The aim was a volume per atom of 24.93 Å³ for KLiSe (P4/nmm), within 0.02 Å³, by varying the strain along [100] under uniaxial stress. Calculations used PBE in SIESTA. Only -0.8, 0, +0.8 and +1.6 % are available as settings for the runs.

A first calculation at 0 % yields 25.04 Å³.

It is known that stretching a crystal usually gives it more volume. The result so far was too high, so the next setting was -0.8 %. This gave 24.93 Å³.

This is within the tolerance, and the search ends.